# Search over biaxial strain in the (100) plane for the wanted minimum direct gap of Ba2HfTiO6 (Amm2)

This part of the work searches over biaxial strain in the (100) plane for Ba2HfTiO6 (Amm2) until its minimum direct gap matches 2.876 eV to within 0.040 eV, using LDA calculations in SIESTA 5.4.2. All geometries come from an earlier relaxation with PBEsol. Runs are only possible at -2.4, -1.2, 0, +1.2 and +2.4 %.

Starting from 0 %, we get 2.976 eV.

Since the value is too high and one run can't show the direction, we checked −1.2 % as well, which gives 2.764 eV. Between the neighbouring settings −1.2 % and 0 % lies the target of 2.876 eV, and neither result lands within the tolerance. The nearest is 0 % at 2.976 eV. For reference, a straight line through both results hits 2.876 eV at about −0.6 %.